Selecting from crystals that contain gallium by band gap

Which of 14 crystals that contain gallium has a band gap of 1.966 eV, to within 0.100 eV? To answer this, the band gap is calculated for one candidate at a time, with HSE06@PBE in GPAW. The crystal structures had been relaxed beforehand with another method, PBEsol.

For each candidate we already know the mean atomic mass, as listed below.

\begin{tabular}{lr}
\hline
candidate & mean atomic mass (u) \\
\hline
AlGaIn2As3P (Cm) & 73 \\
ZnAlGaSe4 (I-4) & 68 \\
AlGaIn2AsP3 (Cm) & 62 \\
ZnGaPS (R3m) & 50 \\
TaNbGa2O8 (I-42d) & 45 \\
Zn3GaBN4 (Cc) & 37 \\
Ga2In2As3P (Pm) & 78 \\
Al2GaP3 (Imm2) & 36 \\
Al2Ga3InAs4P2 (Pm) & 62 \\
AlGa3O6 (Cm) & 33 \\
KNaGa2O4 (P1) & 33 \\
AlGa5N6 (P31m) & 38 \\
Ga4AsP3 (Amm2) & 56 \\
AlGa10InAs2P10 (P1) & 54 \\
\hline
\end{tabular}

Within crystals that contain gallium, earlier calculations suggest that a higher mean atomic mass usually comes with a smaller band gap. That tendency guides which candidate is tried next.

For the first candidate, AlGa5N6, the band gap comes out at 3.602 eV.

The result is above the target. We therefore move to a higher mean atomic mass and take Ga4AsP3 (56 u), which gives 2.010 eV.

This is the crystal that was sought, so the search stops after two runs.